# Finding a target minimum optical phonon frequency among crystals of space group C2/m that contain copper

Which of 12 crystals of space group C2/m that contain copper has a minimum optical phonon frequency of 73 cm⁻¹, within 3 cm⁻¹? The minimum optical phonon frequency is calculated for one candidate at a time, with PET-OMat-S in UPET. For each candidate, the bulk modulus has already been calculated. These values are collected in the following table.

| candidate | bulk modulus (GPa) |
|---|---|
| ScIn2Cu3O6 | 123 |
| Na2Cu2MoO6 | 66 |
| Ni2Cu5 | 162 |
| NiCu7 | 152 |
| CoNi2Cu | 186 |
| CoCuAu2 | 138 |
| Ni2Cu3 | 170 |
| TaCu | 180 |
| NiCu3Ag2 | 128 |
| V2Co3Cu3 | 185 |
| Cu3Ir | 182 |
| Cu5AuSn6 | 67 |

The choice is guided by earlier results for crystals of space group C2/m that contain copper, which show that those with a higher bulk modulus mostly have a higher minimum optical phonon frequency.

The calculation for Cu5AuSn6, the first candidate, yields 44 cm⁻¹. Since the value lies below the target, ScIn2Cu3O6 follows, with its higher bulk modulus of 123 GPa. It yields 63 cm⁻¹. A straight line through the last two results puts the target at a bulk modulus of about 152 GPa. Of the remaining candidates, NiCu7 comes nearest (152 GPa), and it gives 119 cm⁻¹. A linear estimate from the last two results suggests a bulk modulus of about 128 GPa. The closest remaining candidate is NiCu3Ag2, at 128 GPa, which yields 88 cm⁻¹. In total, four runs were carried out. Their results, like the rule used to choose candidates, indicate that the wanted crystal should have a bulk modulus between 123 GPa and 128 GPa. Since no untried candidate lies within these bounds, the search stops at this point. The nearest value obtained was 63 cm⁻¹, for ScIn2Cu3O6.